Target: a longitudinal speed of sound of 4.013 km/s for GaSb (zinc blende), within 0.030 km/s. Setting: share of Ga replaced by Al. Method: PBEsol in VASP 6.6.1. Calculations are available only at 0, 25, 50, 75 and 100 %.

The first run, at 50 %, gives 4.369 km/s. This exceeds the target. A single run gives no direction. At 0 %, the result is 4.007 km/s. This value is close enough to 4.013 km/s. The search is complete after two runs.